# Finding the biaxial strain in the (001) plane that gives Pt2Ir (Immm) a chosen Fermi velocity

The biaxial strain in the (001) plane is adjusted until the Fermi velocity of Pt2Ir (Immm) lies within 0.01 ×10⁵ m/s of 3.47 ×10⁵ m/s. Each run uses revTPSS as implemented in VASP 6.6.1. The structures were not relaxed at the level used here. They were relaxed beforehand with PBE. Runs could be carried out at 0, +1, +2 and +3 % and at no other setting.

The search begins at 0 %, which gives 3.58 ×10⁵ m/s. The first run was made at an extreme setting. Its result was too high. This left only the settings on one side as candidates. The next choice was +2 %, which gave 3.47 ×10⁵ m/s. This value is within the tolerance. The search ends after two runs.